Out of 12 crystals that contain yttrium, the aim was to find one with an elastic constant C12 of 56.6 GPa, allowing 3.0 GPa. Candidates were calculated one after another with PET-OMat-S in UPET 0.3.1. The table below lists the mean nearest-neighbour distance of each candidate, taken from earlier calculations.

| candidate | structure | mean nearest-neighbour distance (Å) |
|---|---|---|
| YNbN2 | P6_3/mmc | 2.290 |
| Y6AlGaC2 | P4/mmm | 2.635 |
| YRu3Sn2 | P6/mmm | 2.776 |
| YPd3B | Pm-3m | 2.338 |
| LiY3Hg2Pd2 | R-3m | 2.876 |
| YCd4BiO4 | P4/mmm | 2.358 |
| YGaN2 | R-3m | 2.276 |
| YMgAuPb | F-43m | 3.132 |
| CsYCr2O6 | P4/mmm | 2.094 |
| YTi3N4 | Pm-3m | 2.218 |
| Y4TaN5 | I4 | 2.239 |
| CsYZr2O6 | P4/mmm | 2.229 |

For crystals that contain yttrium, earlier results indicated that a larger mean nearest-neighbour distance mostly went with a lower elastic constant C12. We used this to choose among the candidates.

The first candidate was YPd3B, whose elastic constant C12 came out as 97.6 GPa. Since the last result was too high, a candidate with a larger mean nearest-neighbour distance was taken. For YRu3Sn2 (2.776 Å), 102.5 GPa was obtained. For YRu3Sn2, the result went the wrong way despite the rule of thumb. Clearly mean nearest-neighbour distance was not all that mattered, and the search continued. Being too high, the result led to the choice of YMgAuPb, a crystal with a larger mean nearest-neighbour distance of 3.132 Å, which yielded 54.6 GPa. With the value inside the tolerance around the target of 56.6 GPa, this crystal was the answer, found after three runs.